### Looking through crystals of space group Pmm2 for the right maximum zone-centre phonon frequency without LO shift

We had 13 crystals of space group Pmm2 and wanted one with a maximum zone-centre phonon frequency without LO shift of 584 cm⁻¹, give or take 20 cm⁻¹. Each candidate took its own SevenNet-0 calculation in SevenNet, one after the other. The table below gave the mean nearest-neighbour distance for every candidate, taken from earlier calculations.

```
candidate   mean nearest-neighbour distance (Å)
ZrNbPb2O6                                2.1203
KGaSO                                    2.1964
Hf2TaNbN4                                2.2314
BaSrZr2O6                                2.2442
PtIrWMo                                  2.7568
Zr2InAuO6                                2.0621
AlGa2InSb4                               2.7235
Zn11Cd                                   2.7333
WMoN2                                    2.1828
MgHf2Ti                                  3.0252
HfTiW2Si4                                2.5926
GeSn2Pb                                  2.7793
BaSrHfPbO6                               2.2366
```

Earlier work on crystals of space group Pmm2 had shown that a larger mean nearest-neighbour distance mostly meant a lower maximum zone-centre phonon frequency without LO shift, so we chose accordingly.

First up was PtIrWMo. Its maximum zone-centre phonon frequency without LO shift was 158 cm⁻¹.

The value was too low. Next came ZrNbPb2O6, a crystal with a smaller mean nearest-neighbour distance (2.1203 Å), and it gave 588 cm⁻¹.

This was the crystal we wanted, so we stopped there.